Among 14 crystals of two elements, one with a basal-plane phonon-limited resistivity at 300 K of 48 μΩ cm (tolerance 2 μΩ cm) is sought. Candidates are calculated one after the other with PBEsol in the unnamed plane-wave code.

Earlier calculations provide the Drude plasma energy for every candidate, as summarised below.

```
candidate  structure  Drude plasma energy (eV)
BaAu2         P6/mmm                       4.2
BaAu5         P6/mmm                       5.2
TiNb2      CdI2 type                       5.1
Al4Cu           I4/m                       9.8
LuAu2         I4/mmm                       5.2
Rh3Mo          P-6m2                       6.2
IrRu2      CdI2 type                       9.3
Cu2Pd         I4/mmm                       6.6
InPd5            R32                       4.7
TaB2          P6/mmm                       9.2
InCu5            R32                       7.9
Cu4Mo           I4/m                       3.2
Y2C             R-3m                       2.6
Ta3Mo2        I4/mmm                       7.3
```

Earlier results for crystals of two elements show that those with a higher Drude plasma energy mostly have a lower basal-plane phonon-limited resistivity at 300 K. This guides the choice of the next candidate. A first calculation, for Cu2Pd, yields 2 μΩ cm. Since the value is too low, the next candidate is Cu4Mo, with a lower Drude plasma energy of 3.2 eV. Its result is 49 μΩ cm. This crystal is the one sought, and the search ends with two runs in total.